## Comparing crystals that contain germanium against a target maximum zone-centre phonon frequency without LO shift

Among 11 crystals that contain germanium, we look for one with a maximum zone-centre phonon frequency without LO shift of 246.8 cm⁻¹, within 20.0 cm⁻¹, calculating each candidate separately with MACE-MPA-0 in MACE 0.3.16.

For each candidate, the volume per atom is already available from earlier calculations.

| candidate | volume per atom (Å³) |
|---|---|
| Cr3Co3Ge2 (P-6m2) | 11.60 |
| La2PtGeO6 (R-3) | 13.26 |
| LiFe6SiGe3 (R3m) | 12.68 |
| HfGe2SnO8 (I-4m2) | 11.87 |
| HfNiGe (P4/nmm) | 15.79 |
| Pt5Si3Ge2 (C2/m) | 16.47 |
| Ge7Sn (P-43m) | 24.68 |
| SiGeSn2Se8 (Imm2) | 25.87 |
| Sc2ZnGeO6 (P-6m2) | 11.71 |
| CoIrSiGe (Pmn2_1) | 14.00 |
| NbGe2 (Pnma) | 17.21 |

Among crystals that contain germanium, a larger volume per atom mostly goes with a lower maximum zone-centre phonon frequency without LO shift, according to earlier results. The search uses this to choose the next candidate. The search begins with NbGe2. Its maximum zone-centre phonon frequency without LO shift is 279.0 cm⁻¹. Since the value is too high, we turn to Ge7Sn, with a larger volume per atom of 24.68 Å³. The result is 251.8 cm⁻¹. This crystal meets the target within the tolerance, which ends the search after two runs.